Calculations with PBEsol in SIESTA 5.4.2 determine at which pressure the lattice parameter a of YTaO4 (P-4m2) reaches 3.54 Å within 0.01 Å. Runs exist for 0, 4, 8, 12 and 16 GPa and for no other setting.

A first run at 8 GPa gives 3.52 Å. 4 GPa is chosen next because the value is too low and pressure usually shortens the lattice parameters. It gives 3.54 Å. This meets the target within tolerance, which ends the search.